Which biaxial strain in the (0001) plane brings the band gap of Sn3SeS5 (P3m1) to 2.28 eV within 0.01 eV? PBE0@PBE runs in GPAW 26.7.0 decide it. Relaxation of the structures was done earlier, with PBE+D3(BJ). Settings other than -0.75, 0, +0.75 and +1.5 % cannot be run.

At -0.75 % the result is 2.12 eV.

Value too low at the extreme setting of the first run. That leaves settings on one side only. Next: 0 %, giving 2.18 eV.

The last two points, joined by a straight line, give about +1.25 %. Closest available is +1.5 %, giving 2.29 eV.

This lies within tolerance. No further runs are needed.

The table lists each run in sequence.

```
strain (%)	band gap (eV)
-0.75	2.12
0	2.18
1.5	2.29
```